Problem: which of 12 crystals that contain titanium has a minimum direct gap of 2.01 eV, within 0.10 eV? The minimum direct gap is calculated with G0W0@PBEsol in VASP, one candidate at a time. The crystal structures had been relaxed with PBEsol beforehand.

For each candidate, the mean atomic mass is already available:

```
candidate      structure  mean atomic mass (u)
TiNiGe      half-Heusler                 59.73
Ca2ZrTiO6           P4mm                 31.52
Zr2HfTiO8            I-4                 44.73
TiHgB2O6             R-3                 36.61
Cs2TiCl6           Fm-3m                 58.49
TiO2                Pnma                 26.62
Sr2TiO4           I4/mmm                 41.01
TiSiO4              Cmmm                 23.32
TiGe         zinc blende                 60.25
TiPb2O4           I4/mmm                 75.18
BaSrHfTiO6           I-4                 54.73
Mg2TiSiO6             R3                 22.06
```

For crystals that contain titanium, earlier results indicate that the minimum direct gap is mostly smaller where the mean atomic mass is higher. The choice of candidates follows this trend.

The first candidate is TiGe. Its minimum direct gap comes out at 0.39 eV.

Too low. Next is a crystal with a lower mean atomic mass, namely Zr2HfTiO8 (44.73 u), which gives 5.40 eV.

A line through the last two points meets the target at a mean atomic mass of about 55.23 u. BaSrHfTiO6, with 54.73 u, lies closest and yields 4.33 eV.

The value is above the target. The next candidate, TiNiGe, has a higher mean atomic mass of 59.73 u and yields 2.00 eV.

The tolerance is met, and the search ends with this crystal.